Finding the right biaxial strain in the (10-10) plane for a target maximum zone-centre phonon frequency without LO shift in HfSiO4 (P-6m2)

At which biaxial strain in the (10-10) plane does the maximum zone-centre phonon frequency without LO shift of HfSiO4 (P-6m2) come to 1199.63 cm⁻¹, within 4.00 cm⁻¹? I tried to answer this with PBEsol calculations in the unnamed plane-wave code. Only the following settings could be computed: -2, -1, 0, +1 and +2 %.

I started at 0 % and got 1168.52 cm⁻¹. Since the value is too low and one run cannot show the direction, I added a run at +1 %. It gives 1150.29 cm⁻¹. A straight line through the last two runs reaches the target at about -1.7 %. The nearest setting available is -2 %, and it gives 1200.58 cm⁻¹. That meets the target: at -2 %, the value is 1200.58 cm⁻¹, after three runs in total.